Which biaxial strain in the (0001) plane gives NbVCN (P3m1) a volume per atom of 9.305 Å³, to within 0.040 Å³? Runs with PBEsol in SIESTA 5.4.2 settle the question. For this task, you pick your runs from -3, -1.5, 0, +1.5 and +3 % and from nothing else.

At +3 %, the first calculation yields 10.166 Å³. The current value is too high. From physics we know that stretching a crystal usually gives it more volume, so 0 % is the sensible next choice. It yields 9.739 Å³. A linear estimate from the last two runs points to about −3.0 %. You take the closest setting, −3 %, and get 9.314 Å³. With this result the search is complete.